A target density among crystals of space group Fddd

Among 13 crystals of space group Fddd I want to find one with a density of 4.82 g/cm³, within 0.20 g/cm³. The density is computed with PBE in GPAW for one candidate after another.

I already know the mean atomic mass of all candidates. Here it is:

\begin{tabular}{lr}
\hline
candidate & mean atomic mass (u) \\
\hline
Al2Ru & 52 \\
ZrAl2 & 48 \\
ZrSi2 & 49 \\
Na2SeO4 & 27 \\
NbSi2 & 50 \\
TiGe2 & 64 \\
ZrGa2 & 77 \\
Rb2Pd3Te4 & 111 \\
NbAl2 & 49 \\
Na2SO4 & 20 \\
TiSi2 & 35 \\
NbGe2 & 79 \\
ZrSb2 & 112 \\
\hline
\end{tabular}

Earlier results for crystals of space group Fddd show that those with a higher mean atomic mass mostly have a higher density. I use this to guide my choice. My first choice is Na2SO4, with a result of 2.55 g/cm³. The value falls short, so I look for a higher mean atomic mass and pick TiGe2, at 64 u. Its result is 6.63 g/cm³. A linear estimate from the last two runs gives a mean atomic mass of about 44 u. The closest candidate still available is ZrAl2, at 48 u, and it comes out at 4.24 g/cm³. Drawing a straight line through the two latest points, I expect the target at a mean atomic mass of about 52 u. I take Al2Ru, at 52 u, the nearest one left, and obtain 6.09 g/cm³. Since the value lies above the target, I choose a crystal with a lower mean atomic mass. This is ZrSi2 (49 u), which gives 4.90 g/cm³. The result lies within the tolerance of the target, which makes this the crystal I wanted.